Target: a work function of 3.9 eV, within 0.1 eV, among 12 films that contain silicon. Candidates were calculated one by one with r2SCAN in VASP 6.6.1.

For each candidate, the mean nearest-neighbour distance from earlier calculations is as follows:

| candidate | crystal structure | film | mean nearest-neighbour distance (Å) |
|---|---|---|---|
| NbSi2(0001) | P6_422 | 6.6 Å | 2.5878 |
| Mo2Si3Ge(010) | Amm2 | 6.8 Å | 2.5550 |
| TiSi(010) | Cmmm | 12.4 Å | 2.6391 |
| CoSi(001) | P2_13 | 8.8 Å | 2.2897 |
| ZrSiS(100) | P4/nmm | 16.0 Å | 2.5766 |
| CoNiPdSi6(100) | Imm2 | 5.7 Å | 2.3139 |
| TiTa2Si3Ge3(001) | C2 | 6.7 Å | 2.5814 |
| Co2SiGe(001) | P2_1 | 13.5 Å | 2.2899 |
| HfTiSiGe(010) | P2_1/m | 3.7 Å | 2.5804 |
| TiWSi2(100) | Pmn2_1 | 7.9 Å | 2.4311 |
| W2MoSi6(001) | C222 | 13.2 Å | 2.4987 |
| TaW3Si8(001) | C2/m | 4.0 Å | 2.5109 |

Earlier results for films that contain silicon suggest that the work function is mostly smaller where the mean nearest-neighbour distance is larger, and the search uses this as a guide. The first candidate is CoSi(001), with a work function of 4.5 eV. That is too high, so next is a crystal with a larger mean nearest-neighbour distance: TaW3Si8(001), at 2.5109 Å. It gives 4.5 eV. Above the target, hence a larger mean nearest-neighbour distance: TiSi(010), with 2.6391 Å, gives 3.5 eV. The last two results, taken on a straight line, point to a mean nearest-neighbour distance near 2.5878 Å. Next is NbSi2(0001), closest at 2.5878 Å. It gives 4.1 eV. The closest result was 4.1 eV, obtained for NbSi2(0001). That is not close enough, as the results and the guiding rule indicate a mean nearest-neighbour distance between 2.5878 Å and 2.6391 Å, and no candidate left untried lies in that range. The search therefore closes without a result.